This section records a search among 16 crystals that contain potassium for one with a minimum direct gap of 1.84 eV, with a tolerance of 0.20 eV. Candidates are calculated one after another with HSE06@PBE using GPAW. All crystal structures were relaxed beforehand with PBEsol.

Known values of mean atomic mass for the candidates are as follows.

```
candidate,structure,mean atomic mass (u)
KLaHf2O6,P4/mmm,63.1
KBaHfNbO6,F-43m,54.4
KInBrCl,P4mm,67.3
KAl2AgF8,Cmmm,29.4
KMgBi,P4/nmm,90.8
K3ZnCl5,I4/mcm,40.0
K2Se,antifluorite,52.4
K4NaCl5,Immm,35.7
K2SnCl6,P2_1/c,45.5
KYSn2O6,P4/mmm,46.1
KLiTa2O6,R3,50.4
K2IBrO6,Cm,38.1
K2SiSnCO7,P2_1/m,29.1
KCdCl3,cubic perovskite,51.6
K4AgAuBiSb,Cm,99.0
KSrHfBiO6,F-43m,61.0
```

Earlier results for crystals that contain potassium show that those with a higher mean atomic mass mostly have a smaller minimum direct gap. This trend, which holds for crystals that contain potassium, guides the choice of candidates. Beginning with K2Se, the result is 3.15 eV. Too high, so the search moves to a higher mean atomic mass. KLaHf2O6, at 63.1 u, yields 5.46 eV. The value for KLaHf2O6 departs from the target, contrary to expectation from its mean atomic mass. Other factors play a part, and the search proceeds. Since the result exceeds the target, K4AgAuBiSb is chosen next for its higher mean atomic mass of 99.0 u. Its value is 1.75 eV. This crystal matches the target within the tolerance and is the one sought.